Among 10 crystals of the NiAs type, one is sought whose lattice parameter a equals 3.259 Å within 0.050 Å. The candidates are calculated one after the other with PW91 in Quantum ESPRESSO 7.5. For each candidate, the already known mean atomic mass is listed below.

```
candidate  mean atomic mass (u)
NbS                          62
SiC                          20
BAs                          43
NbCu                         78
CuBi                        136
NbC                          52
NbP                          62
CuSn                         91
NbN                          53
AlCu                         45
```

Since earlier results for crystals of the NiAs type show that a higher mean atomic mass mostly accompanies a larger lattice parameter a, this relation serves as a guide in choosing among the candidates.

The first candidate is AlCu, whose lattice parameter a comes out as 3.846 Å.

As the value exceeds the target, the next candidate should have a lower mean atomic mass. This is SiC, at 20 u, which gives 2.872 Å.

A straight line through the last two results puts the target at a mean atomic mass of about 30 u. Of the crystals left, BAs comes nearest, with 43 u. It gives 3.272 Å.

This lies within the tolerance, and the crystal is accordingly the one sought.